## Selecting among crystals of four elements by effective electron mass

There are 10 crystals of four elements to choose from. We look for one with an effective electron mass of 0.20 mₑ, within 0.01 mₑ, calculating one candidate at a time with PBEsol in SIESTA 5.4.2.

For each candidate, the minimum direct gap is already known from previous calculations. The table below shows these values.

| candidate | minimum direct gap (eV) |
|---|---|
| LiTa2AgO6 (R32) | 1.975 |
| LaAl2BiO6 (Fm-3m) | 2.136 |
| CuAgBrCl (P3m1) | 0.708 |
| Na2CdSnS4 (I-42m) | 2.109 |
| Na2CaSiO4 (I-42m) | 4.492 |
| Sr2HfPbO6 (P4/m) | 1.666 |
| GePb2Te2S (P3m1) | 0.499 |
| Mg3CdTeS3 (P3m1) | 0.968 |
| SrCaZr2O6 (Fm-3m) | 3.197 |
| KScSn2O6 (P4/mmm) | 2.158 |

Earlier work on crystals of four elements shows a common tendency. Those with the larger minimum direct gap mostly also have the larger effective electron mass. The next candidate is chosen with this in mind. Starting with LaAl2BiO6, we obtain 0.24 mₑ. The result exceeds the target. We therefore turn to LiTa2AgO6, whose minimum direct gap of 1.975 eV is smaller. Its value is 0.57 mₑ. The result for LiTa2AgO6 moved away from the target, against the rule of thumb. The minimum direct gap is evidently not all that counts. The search continues. Since the value is too high, the next candidate should have a smaller minimum direct gap. For GePb2Te2S (0.499 eV), the result is 0.13 mₑ. A straight line through the last two results puts the target at a minimum direct gap of about 0.734 eV. Among the remaining candidates, CuAgBrCl comes nearest with 0.708 eV, and it gives 0.20 mₑ. The result for CuAgBrCl, 0.20 mₑ, meets the target. In total, four runs were needed.